## On the shear modulus of crystals that contain arsenic and the choice of a crystal with a set value

The question is which of 12 crystals that contain arsenic has a shear modulus of 92.51 GPa, within 0.90 GPa. The shear modulus is calculated with MACE-MPA-0 in MACE, one candidate at a time. The formation energy of each candidate is known from earlier calculations and is listed in the following table.

```json
[
  {"candidate": "Ga5As3P2", "structure": "Cm", "formation energy (eV/atom)": -0.3808},
  {"candidate": "Ga3In3As4N2", "structure": "Pm", "formation energy (eV/atom)": -0.1087},
  {"candidate": "AlIn5As2P4", "structure": "P3m1", "formation energy (eV/atom)": -0.2740},
  {"candidate": "In6As4PN", "structure": "Pm", "formation energy (eV/atom)": -0.1256},
  {"candidate": "ScAsO4", "structure": "Cmmm", "formation energy (eV/atom)": -2.2803},
  {"candidate": "MgHgGe2As4", "structure": "I-4", "formation energy (eV/atom)": -0.1058},
  {"candidate": "Al2In2Sb3As", "structure": "Amm2", "formation energy (eV/atom)": -0.1685},
  {"candidate": "CsYNi4As4", "structure": "C2/m", "formation energy (eV/atom)": -0.5343},
  {"candidate": "Al2In2Sb3As", "structure": "Cmm2", "formation energy (eV/atom)": -0.1753},
  {"candidate": "ZnCo2As", "structure": "Heusler", "formation energy (eV/atom)": -0.0243},
  {"candidate": "AlGa2SbAs2", "structure": "C2", "formation energy (eV/atom)": -0.3024},
  {"candidate": "Cu4SnAs10", "structure": "R3m", "formation energy (eV/atom)": 0.0289}
]
```

The choice was guided by earlier results for crystals that contain arsenic, in which a higher formation energy usually accompanied a lower shear modulus.

The search begins with AlGa2SbAs2, which gives 29.25 GPa. As the value is below the target, ScAsO4 is chosen next for its lower formation energy of −2.2803 eV/atom, and it gives 92.81 GPa. This crystal is therefore the one that was sought, and the search ended there.